A search through films that contain germanium for a wanted ionisation energy

In this section I try to find which of 11 films that contain germanium has an ionisation energy of 5.790 eV to within 0.100 eV, calculating the ionisation energy of one candidate after another with PBEsol in GPAW. The following table summarises the mean nearest-neighbour distance of each candidate as known from earlier calculations.

| candidate | crystal structure | film | mean nearest-neighbour distance (Å) |
|---|---|---|---|
| GeO2(100) | rutile | 13.3 Å | 1.872 |
| Si3Ge3SnC(010) | Cm | 7.7 Å | 2.160 |
| SiGeO4(001) | P2_1/c | 7.0 Å | 1.712 |
| PtGeO3(010) | Cc | 17.6 Å | 1.900 |
| Pt2GeCO2(010) | Pc | 10.8 Å | 1.657 |
| SiGe3Br(010) | – | 13 Å, H-capped, Br at the surface | 2.370 |
| GeSnTe2(11-20) | C2/m | 8.6 Å | 2.817 |
| SiGe3F(010) | – | 13 Å, H-capped, F at the surface | 2.146 |
| Ge3SnTe4(010) | Cm | 6.3 Å | 2.711 |
| BeGeAs2(11-20) | P3m1 | 3.8 Å | 2.229 |
| GeSe2(010) | Fdd2 | 21.6 Å | 2.379 |

Previous results for films that contain germanium reveal a tendency for a larger mean nearest-neighbour distance to accompany a lower ionisation energy, and the candidates were chosen with this in mind.

I started with GeSnTe2(11-20), and its ionisation energy comes out as 4.433 eV.

This is too low, so the next candidate should have a smaller mean nearest-neighbour distance: GeSe2(010), with a mean nearest-neighbour distance of 2.379 Å, which gives 5.864 eV.

Since this result lies within the tolerance, this crystal is the one being looked for, and the search was complete after two runs.